The defect formation energy of carbon interstitials: a search for a wanted value

The task is to find, among 9 carbon interstitials, a crystal with a defect formation energy of 3.27 eV, within 0.10 eV. We calculate the defect formation energy for one candidate after another, with PET-OMAD-S in UPET.

From earlier calculations, the maximum shift of a host atom of each candidate is already known. The values are listed below.

<table>
<tr><th>candidate</th><th>crystal structure</th><th>defect</th><th>max. shift of a host atom (Å)</th></tr>
<tr><td>Pt4Si3Ge</td><td>Pm</td><td>C interstitial, cell of 33 atoms</td><td>0.79</td></tr>
<tr><td>NbMo2CN2</td><td>P-6m2</td><td>C interstitial, cell of 25 atoms</td><td>0.72</td></tr>
<tr><td>AlIr</td><td>P3m1</td><td>C interstitial, −3% biaxial strain in the (0001) plane, cell of 33 atoms</td><td>0.18</td></tr>
<tr><td>BaIr2B2</td><td>I4/mmm</td><td>C interstitial, cell of 26 atoms</td><td>0.52</td></tr>
<tr><td>TiMo6</td><td>C2/m</td><td>C interstitial, cell of 29 atoms</td><td>0.37</td></tr>
<tr><td>ZrTiH2</td><td>Pmmm</td><td>C interstitial, cell of 33 atoms</td><td>0.12</td></tr>
<tr><td>WMo5</td><td>P4/mmm</td><td>C interstitial, cell of 25 atoms</td><td>0.36</td></tr>
<tr><td>Ti2SnC</td><td>P6_3/mmc</td><td>C interstitial, +1.6% biaxial strain in the (0001) plane, cell of 33 atoms</td><td>0.65</td></tr>
<tr><td>LuRu3C</td><td>Cmmm</td><td>C interstitial, +2.4% biaxial strain in the (110) plane, cell of 31 atoms</td><td>0.24</td></tr>
</table>

To choose among the candidates, we use a trend seen in earlier results for carbon interstitials: those with a larger maximum shift of a host atom mostly show a higher defect formation energy. Our starting candidate is the C interstitial in BaIr2B2. Its defect formation energy turns out to be 0.47 eV. This is too low, so we turn to a crystal with a larger maximum shift of a host atom: the C interstitial in Pt4Si3Ge, whose maximum shift of a host atom is 0.79 Å. It gives 3.23 eV. This is close enough to the target, so we have found the crystal in question.